Sought: the pressure at which the mean nearest-neighbour distance of NbCrSiC (R3m) reaches 2.1808 Å, within 0.0009 Å. This is answered by calculations with MACE-MPA-0 in MACE. Only the settings 0, 1.5, 3 and 4.5 GPa can be used for runs.

A first run at 0 GPa gives 2.1934 Å. So far the result is too high. It is known that pressure usually brings the atoms closer together. The next setting was therefore 1.5 GPa, which gave 2.1868 Å. A linear estimate from the last two runs puts the target near 2.9 GPa. The closest setting available is 3 GPa, which gives 2.1805 Å. This is within the tolerance of the target, and the search ends.

For reference, the runs are tabulated below in the order in which they were made.

| pressure (GPa) | mean nearest-neighbour distance (Å) |
|---|---|
| 0 | 2.1934 |
| 1.5 | 2.1868 |
| 3 | 2.1805 |